Step by step: choosing the biaxial strain in its plane for a wanted minimum direct gap in WMoSe2S2 (single layer)

Our goal was a minimum direct gap of 1.379 eV, within 0.010 eV, for WMoSe2S2 (single layer). The question was which biaxial strain in its plane gave this, and we found out by calculation with revTPSS in VASP 6.6.1. The structures used here came from an earlier relaxation with PBE. We could only run calculations at 0, +0.75, +1.5 and +2.25 %, so we limited the search to these settings.

The first run, at +0.75 %, gave 1.443 eV.

We were above the target and did not yet know the direction, so we tested +2.25 %. The result was 1.312 eV.

From the last two points, a straight line gave about +1.48 % for the target. The nearest available setting was +1.5 %. It gave 1.378 eV.

That was close enough, and the search ended here.

The runs described so far are gathered in the following table, in the order in which they were done.

| strain (%) | minimum direct gap (eV) |
|---|---|
| 0.75 | 1.443 |
| 2.25 | 1.312 |
| 1.5 | 1.378 |